## Searching crystals that contain tellurium for a crystal with a chosen minimum direct gap

Which of 12 crystals that contain tellurium has a minimum direct gap of 2.76 eV, within 0.03 eV? To find out, the minimum direct gap is calculated with HSE06@PBE in GPAW 26.7.0, one candidate at a time. The geometry of each crystal came from an earlier relaxation with PBE+D3(BJ), a method other than the one used for the values here. The table below lists the mean atomic mass of each candidate, which is already known.

<table>
<tr><th>candidate</th><th>mean atomic mass (u)</th></tr>
<tr><td>Mo4Te3S5 (Cm)</td><td>77</td></tr>
<tr><td>Al4TeSe2S (P3)</td><td>53</td></tr>
<tr><td>AlGaTe2 (P3m1)</td><td>88</td></tr>
<tr><td>W3MoTe4Se4 (Cm)</td><td>123</td></tr>
<tr><td>GaTe (P6_3mc)</td><td>99</td></tr>
<tr><td>Bi2Sb2Te2SeS3 (Pm)</td><td>109</td></tr>
<tr><td>TeSe5 (C2)</td><td>87</td></tr>
<tr><td>W2TeSe3 (Pmc2_1)</td><td>122</td></tr>
<tr><td>Mo2TeS3 (Pmn2_1)</td><td>69</td></tr>
<tr><td>P2TeO8 (C2/m)</td><td>29</td></tr>
<tr><td>W3MoTe2Se6 (Pm)</td><td>115</td></tr>
<tr><td>Al8Te2Se3S3 (P3m1)</td><td>50</td></tr>
</table>

The choice is guided by a trend seen in earlier results for crystals that contain tellurium: those with a higher mean atomic mass mostly have a smaller minimum direct gap.

The first candidate is W2TeSe3, and its minimum direct gap comes out at 1.37 eV.

Being too low, the result points towards a lower mean atomic mass, so P2TeO8 is tried next. Its mean atomic mass is 29 u, and it yields 2.76 eV.

That falls inside the tolerance, so this is the crystal the search set out to find.